Reaching a target mean nearest-neighbour distance in ZrSiO4 (R-3m) by adjusting the pressure

At what pressure does the mean nearest-neighbour distance of ZrSiO4 (R-3m) come to 1.7454 Å, within 0.0010 Å? Calculations with PET-OMat-S in UPET answer this. The available settings are limited to 0, 2, 4 and 6 GPa.

At 0 GPa, the first calculation yields 1.7549 Å. Our current value is too high, and pressure usually brings the atoms closer together. The search therefore moves to 2 GPa, which gives 1.7454 Å. This lies within the tolerance around the target of 1.7454 Å, and the search stops after two runs.